The question is at what share of Ag replaced by Co the net spin moment per atom of Ag (fcc) equals 1.459 μB, give or take 0.070 μB. Each run is an r2SCAN calculation in VASP 6.6.1. The geometries used here had been relaxed with PBE first. Only a fixed set of settings can be run here: 25, 50, 75 and 100 %.

The search begins at 100 %, with a result of 1.820 μB. Too high on the first run, at the edge of the range. Only one direction is left to search. With 50 %, the result is 0.957 μB. A linear estimate from the last two points puts the target near 79 %. We run the closest available setting, 75 %, and get 1.457 μB. That is within the tolerance, so the search stops here.